This section identifies which of 10 sheets that contain sulfur has a minimum direct gap of 0.36 eV, within 0.06 eV. We calculated candidates one by one with LDA in SIESTA. For each candidate, the mean nearest-neighbour distance is known from earlier calculations, as shown in the following table.

```json
[
  {"candidate": "GaInS2", "form": "single layer", "mean nearest-neighbour distance (Å)": 2.424},
  {"candidate": "HfS2", "form": "single layer", "mean nearest-neighbour distance (Å)": 2.511},
  {"candidate": "ScGaS3", "form": "single layer", "mean nearest-neighbour distance (Å)": 2.331},
  {"candidate": "WS2", "form": "5 layers", "mean nearest-neighbour distance (Å)": 2.394},
  {"candidate": "Ga4Te2SeS", "form": "single layer", "mean nearest-neighbour distance (Å)": 2.453},
  {"candidate": "In2S3", "form": "single layer", "mean nearest-neighbour distance (Å)": 2.564},
  {"candidate": "GeSb2Te2S2", "form": "single layer", "mean nearest-neighbour distance (Å)": 2.781},
  {"candidate": "Al4Te2SeS", "form": "single layer", "mean nearest-neighbour distance (Å)": 2.456},
  {"candidate": "Sb2TeSeS", "form": "2 layers", "mean nearest-neighbour distance (Å)": 2.856},
  {"candidate": "W2MoSe3S3", "form": "single layer", "mean nearest-neighbour distance (Å)": 2.432}
]
```

The choice of candidates followed a trend from earlier results for sheets that contain sulfur. In these, the minimum direct gap mostly falls as the mean nearest-neighbour distance rises.

The first calculation, for W2MoSe3S3, gives 1.82 eV. The value is too high. The next candidate, Sb2TeSeS, has a larger mean nearest-neighbour distance of 2.856 Å and gives 0.41 eV. This crystal meets the target of 0.36 eV, and the search ends.